## Dependence of the volume per atom of Zr2Ta3C5 (R-3m) on the biaxial strain in the (0001) plane

Which biaxial strain in the (0001) plane brings the volume per atom of Zr2Ta3C5 (R-3m) to 11.515 Å³, within 0.030 Å³, was established by successive MACE-MPA-0 calculations with MACE 0.3.16. Only the settings -3.6, -2.4, -1.2 and 0 % can be examined, as the runs are restricted to these values.

At 0 %, the initial run yields 11.881 Å³.

Because stretching a crystal usually gives it more volume, a result that is too high points to the side of the range where -2.4 % lies, and the run at that setting gave 11.515 Å³.

This is close enough to the target of 11.515 Å³, and the search ended after two runs.